# Finding the strain along [100] under uniaxial stress at which AlGaCu2Te4 (I-4) reaches a target mean nearest-neighbour distance

For AlGaCu2Te4 (I-4), which strain along [100] under uniaxial stress brings the mean nearest-neighbour distance to 2.5861 Å? We accept a result within 0.0006 Å. Calculations are done with MACE-MPA-0+D3(BJ), using MACE. The available settings are -1.2, 0, +1.2 and +2.4 %. No other values can be run.

The search begins at +1.2 %, where the value is 2.5843 Å. We try +2.4 % next, because the value is too low and stretching a crystal usually moves its atoms apart. The run gives 2.5874 Å. No setting meets the target. +1.2 % and +2.4 % are neighbours, and 2.5861 Å lies between their results. Neither result is within the tolerance. The closest is +2.4 %, with 2.5874 Å. A straight line between the two results reaches 2.5861 Å at about +1.9 %.